## Matching a desired elastic constant C44 within crystals of space group I4/mmm that contain antimony

Among 11 crystals of space group I4/mmm that contain antimony, we seek one with an elastic constant C44 of 9.8 GPa to within 0.9 GPa, calculating the elastic constant C44 with MACE-MPA-0 in MACE 0.3.16 for one candidate at a time.

The volume per atom of each candidate, known from earlier calculations, is listed below.

| candidate | volume per atom (Å³) |
|---|---|
| SrCaSb | 34.785 |
| Sr4Sb2O | 30.965 |
| K2SrSb2O7 | 15.023 |
| K5Sr2Sb3 | 41.863 |
| Sc4Sb2O | 20.016 |
| PrPd2Sb2 | 23.002 |
| KFe2Sb2 | 22.833 |
| Y4Sb2O | 24.357 |
| Li2PbSb2O7 | 12.410 |
| Sr8Sb4H2O | 29.048 |
| Ca8Sb4H2O | 24.399 |

Previous results for crystals of space group I4/mmm that contain antimony reveal an inverse correlation: those with a larger volume per atom mostly exhibit a lower elastic constant C44. This informs the order of evaluation. The search starts with PrPd2Sb2, yielding 20.5 GPa. The result is above the target, so Sr8Sb4H2O, with a larger volume per atom of 29.048 Å³, is calculated next and gives 21.6 GPa. For Sr8Sb4H2O, the value departed from the target rather than approaching it, which shows that the volume per atom is not the sole factor. Further candidates are considered. With the value too high, a larger volume per atom is sought, and SrCaSb (34.785 Å³) is selected. It returns 20.1 GPa. As this exceeds the target, a crystal with a larger volume per atom is chosen next: K5Sr2Sb3, with 41.863 Å³, which gives 9.6 GPa. This crystal therefore meets the criterion of 9.8 GPa, and the search concludes after four runs.